Locating a specified volume per atom among crystals that contain caesium

Target: a volume per atom of 30.06 Å³, within 1.00 Å³, among 15 crystals that contain caesium. Each candidate is calculated with r2SCAN in the unnamed code, one after the other.

The mean atomic mass of each candidate is already known and is listed below.

| candidate | structure | mean atomic mass (u) |
|---|---|---|
| Cs2LiCoF6 | R-3m | 44.6 |
| Cs2PtH3F3 | Fmm2 | 57.9 |
| Cs2InCuI6 | Fm-3m | 120.6 |
| Cs2PtBr3F3 | Fmm2 | 84.2 |
| CsAuI3 | I4/mmm | 142.1 |
| Cs2IBr | R-3m | 118.2 |
| CsSnI3 | cubic perovskite | 126.5 |
| CsPbBr3 | Pnma | 116.0 |
| CsSrCl3 | cubic perovskite | 65.4 |
| Cs2LiLaF6 | Fm-3m | 52.6 |
| CsKNb2O6 | P4/mmm | 45.4 |
| Cs2Sn2Br3Cl3 | Pmm2 | 84.9 |
| CsLiNb2O6 | P4/mmm | 42.2 |
| Cs3LaLu2S6 | C2/m | 90.0 |
| Cs2GePbBr6 | Fm-3m | 102.5 |

Earlier results for crystals that contain caesium show that those with a higher mean atomic mass mostly have a larger volume per atom. The search uses this to choose the next candidate.

For Cs2InCuI6, the first candidate, the result is 39.77 Å³. To lower the result, the search moves to a lower mean atomic mass, choosing Cs3LaLu2S6 (90.0 u). Its result is 29.48 Å³. That is within the tolerance, which ends the search with this crystal.